Screening crystals that contain indium for a target band gap

Which of 10 crystals that contain indium reaches a band gap of 0.573 eV, within 0.100 eV? To answer this, I computed the band gap of one candidate at a time with r2SCAN+D3(BJ) in the unnamed code. The table below gives the known mean atomic mass of every candidate.

```
candidate          mean atomic mass (u)
GaInO3 (R-3)                         47
AlInSbAs (P3m1)                      85
Al3GaIn4O12 (R3)                     40
In2CdGeO6 (P-6m2)                    51
InPSe2S2 (C2)                        61
AlGa2In3P6 (C2)                      58
GaIn3Se4 (Pm)                        91
In4Se3S (P3m1)                       91
InCuPd2 (P-6m2)                      98
BaInIO2 (Cmcm)                       82
```

For crystals that contain indium, previous results indicate that the band gap is mostly smaller when the mean atomic mass is higher. This guided my selection.

1. My first calculation was for In2CdGeO6, giving 0.000 eV.
2. That is too low. Moving to a lower mean atomic mass, I calculated Al3GaIn4O12, whose mean atomic mass is 40 u, and found 3.070 eV.
3. A linear estimate from the last two results places the target near a mean atomic mass of 49 u. The nearest remaining candidate is GaInO3, with 47 u, which gave 2.496 eV.

After three runs, the search ends without a match. The results so far, together with the rule that guided the search, place the wanted crystal at a mean atomic mass between 47 u and 51 u, yet none of the untried candidates falls in that interval. The closest value I obtained was 0.000 eV, for In2CdGeO6.